# Finding a crystal with the wanted maximum zone-centre phonon frequency without LO shift among crystals that contain gallium

Out of 15 crystals that contain gallium, I wanted one whose maximum zone-centre phonon frequency without LO shift came to 650.22 cm⁻¹ within 20.00 cm⁻¹. I ran MACE-MPA-0 calculations in MACE, one candidate after another.

Values of bulk modulus for all candidates were available from earlier calculations, as follows:

```
candidate     structure  bulk modulus (GPa)
Mg2Al2GaInO8         Pm               162.9
GaInTeSe             C2                12.9
ScGaCu2O4         P-3m1               130.7
AlGa5Sb3As3        P3m1                54.3
AlGaIr2          P4/mmm               254.8
Ga2TeS             R-3m                62.1
YGaO3               R3c               121.7
AlGa4InN6          P3m1               155.0
Al3Ga2SbN6           Cm               143.3
NdGaGe            P-6m2                71.2
AlGa3Sb2N2           Cm                48.0
Ga2AgAsSe2        I-4m2                51.4
MgAlGa3CdO8         R3m               159.2
AlGa5As2P4           Cm                80.7
GaIn3P4            Amm2                69.3
```

For crystals that contain gallium, a higher bulk modulus had mostly gone with a higher maximum zone-centre phonon frequency without LO shift in earlier results. I chose candidates with that in mind. The first candidate was GaInTeSe, and its maximum zone-centre phonon frequency without LO shift came out as 221.09 cm⁻¹. That was too low, so I took a crystal with a higher bulk modulus next: Al3Ga2SbN6, with a bulk modulus of 143.3 GPa. It gave 746.84 cm⁻¹. Joining the last two results with a straight line gave about 119.3 GPa for the bulk modulus needed. I picked YGaO3 (121.7 GPa), the nearest one left, and got 641.54 cm⁻¹. The result was within the tolerance, so the search among the crystals ended here after three runs.